**Which of the crystals of space group P3m1 has the desired lattice thermal conductivity at 300 K?**

The task is to find, among 12 crystals of space group P3m1, one whose lattice thermal conductivity at 300 K equals 19 W/(m K) to within 1 W/(m K). Candidates are calculated one after another with PBEsol, using VASP 6.6.1. Each candidate's transverse speed of sound is known from earlier work of this kind and is shown in the following table.

| candidate | transverse speed of sound (km/s) |
|---|---|
| BeHgS2 | 2.227 |
| Al2GaInSb4 | 2.266 |
| Zn2BeS3 | 3.285 |
| ScCuS2 | 3.155 |
| Al2InSb3 | 2.327 |
| ZnCdSeS | 2.029 |
| MgCdS2 | 2.214 |
| LuCuS2 | 2.409 |
| Al3SbP2 | 3.431 |
| Al3Sb2As | 2.766 |
| AlGa2Sb2P | 2.715 |
| Ga3InSb2As2 | 2.355 |

Earlier results for crystals of space group P3m1 show that those with a higher transverse speed of sound mostly also have a higher lattice thermal conductivity at 300 K, and this guides the choice among the candidates.

The search starts with Al3Sb2As, which gives 27 W/(m K). The last result lies above the target, which points to a crystal with a lower transverse speed of sound. Al2GaInSb4, at 2.266 km/s, produces 12 W/(m K). A linear estimate from the last two results gives a transverse speed of sound of about 2.499 km/s. LuCuS2 is nearest among those left. Its transverse speed of sound is 2.409 km/s, and it gives 7 W/(m K). Despite its transverse speed of sound, LuCuS2 leaves the value further from the target than before. The guide is imperfect, and the search goes on from here. With the value below the target, AlGa2Sb2P is chosen for its higher transverse speed of sound of 2.715 km/s. Its result is 19 W/(m K). This crystal is therefore the one sought, and the search ends here.